### Determination of the biaxial strain in its plane that sets the band gap of InGeBiTe4 (single layer)

For InGeBiTe4 (single layer), the biaxial strain in its plane is varied until the band gap equals 0.433 eV within 0.004 eV. Each run uses LDA in GPAW. Structural relaxation was done in advance, with PBE. The settings at which a run can be performed are -1, 0, +0.5 and +1 %, and no intermediate values are available.

Run 1 is made at +0.5 %. Result: 0.412 eV. This is below the target. One run does not show which direction raises the value, so a second run is made at -1 %. It gives 0.350 eV. By a linear estimate through the last two points, the target lies at about +1.01 %. The next run uses +1 % and yields 0.432 eV. That lies within the tolerance, so no further run is needed. Total: three runs.